### Selection from lead-doped crystals that contain indium by substitution energy

Which of 8 lead-doped crystals that contain indium has a substitution energy of 0.32 eV, within 0.04 eV, is examined here with PBEsol in GPAW 26.7.0, the substitution energy being calculated for one candidate at a time. As a starting point, the distance to the site's neighbours of each candidate, as determined in earlier calculations, is shown below.

| candidate | crystal structure | defect | mean distance to neighbours (Å) |
|---|---|---|---|
| InBP2 | R3m | Pb-doped, cell of 28 atoms | 2.5841 |
| AlGaIn2S6 | R3 | Pb-doped, cell of 30 atoms | 2.7657 |
| In3Sb2As | P3m1 | Pb-doped, cell of 24 atoms | 2.8700 |
| Al3InP4 | P-4m2 | Pb-doped, cell of 32 atoms | 2.6677 |
| GaIn3As4 | R3m | Pb-doped, cell of 32 atoms | 2.7615 |
| AlInAsP | Pm | Pb-doped, cell of 24 atoms | 2.7010 |
| Li5In4 | P-3m1 | Pb-doped, cell of 36 atoms | 3.1495 |
| GaInAu | half-Heusler | Pb-doped, cell of 24 atoms | 2.8194 |

In earlier results for lead-doped crystals that contain indium, crystals with a larger distance to the site's neighbours were mostly found to have a lower substitution energy, and this was taken into account in choosing the next candidate.

For Pb-doped InBP2, the first crystal calculated, the substitution energy comes out as 1.45 eV. The value is too high, and Pb-doped In3Sb2As, having a larger distance to the site's neighbours of 2.8700 Å, is therefore examined. It gives 0.94 eV. To lower the result, a crystal with a larger distance to the site's neighbours is selected: Pb-doped Li5In4 (3.1495 Å). Its calculation yields 0.30 eV. This crystal is therefore the one that was sought, and the search was concluded after three runs.